Locating a required bulk modulus among crystals that contain iodine

With SevenNet-0 in SevenNet 0.13.0, 13 crystals that contain iodine are calculated one at a time until a bulk modulus within 4.0 GPa of 49.5 GPa is found.

The table below lists the mean nearest-neighbour distance of each candidate, taken from earlier calculations.

```
candidate,structure,mean nearest-neighbour distance (Å)
Rb2IBr,P4/mmm,3.7275
Bi4SbIO4,C2/m,2.5072
Sr2I2O,Cmmm,2.9097
K6IBrO2,P4/mmm,2.8768
Ti2INF2,Pmmm,2.1603
Cs2LiLaI6,Fm-3m,3.2756
FeAsI,Pmn2_1,2.4458
Bi4PIO4,C2/m,2.4649
Sc3C2I,P-3m1,2.4280
Na6I5Cl,C2/m,3.0766
FePI,Pmn2_1,2.3955
Bi4IBr3O4,Pm,2.5047
Na3I2Cl,C2/c,3.0165
```

Earlier work on crystals that contain iodine shows that a larger mean nearest-neighbour distance is mostly found together with a lower bulk modulus, and this is used to direct the search.

The calculation of Ti2INF2, as first candidate, yields 101.6 GPa. This is too high, so a crystal with a larger mean nearest-neighbour distance is taken next: K6IBrO2, with 2.8768 Å. It gives 19.8 GPa. The last two results, taken on a straight line, point to a mean nearest-neighbour distance of about 2.6167 Å. The next candidate is therefore Bi4SbIO4 (2.5072 Å), giving 32.9 GPa. Too low. Moving to a smaller mean nearest-neighbour distance, the search takes FePI, whose mean nearest-neighbour distance is 2.3955 Å, and obtains 87.3 GPa. On a linear estimate the target corresponds to a mean nearest-neighbour distance of about 2.4731 Å. Among those left, Bi4PIO4 lies closest with 2.4649 Å. Its result is 51.5 GPa. This crystal meets the target of 49.5 GPa, which concludes the search after five runs.